Among 11 crystals of space group P-43m, one with an entropy at 298 K of 6.3 J/(K·mol of atoms), within 0.9 J/(K·mol of atoms), is sought. Calculations with PET-OMAD-S in UPET 0.3.1 are run one candidate at a time. The table below shows the mean nearest-neighbour distance for each candidate. The values come from earlier calculations.

| candidate | mean nearest-neighbour distance (Å) |
|---|---|
| Si3Sn5 | 2.6364 |
| TaCu3Te4 | 2.5920 |
| Ga4P3N | 2.1514 |
| Al4Sb3P | 2.5128 |
| AlB3N4 | 1.6370 |
| Al3InP4 | 2.3951 |
| In4Sb3P | 2.6769 |
| Ga4Sb3P | 2.4981 |
| B4Sb3P | 2.0998 |
| KNa7Se4 | 2.9563 |
| Al4As3P | 2.4145 |

We choose candidates using a trend in earlier results for crystals of space group P-43m. In these, the entropy at 298 K is mostly higher when the mean nearest-neighbour distance is larger.

We start with Al4As3P, which gives 26.5 J/(K·mol of atoms). Too high. A crystal with a smaller mean nearest-neighbour distance is next. B4Sb3P has 2.0998 Å and gives 19.4 J/(K·mol of atoms). This is too high, so the next candidate has a smaller mean nearest-neighbour distance: AlB3N4, with 1.6370 Å. It gives 5.7 J/(K·mol of atoms). This crystal meets the target. The search took three runs.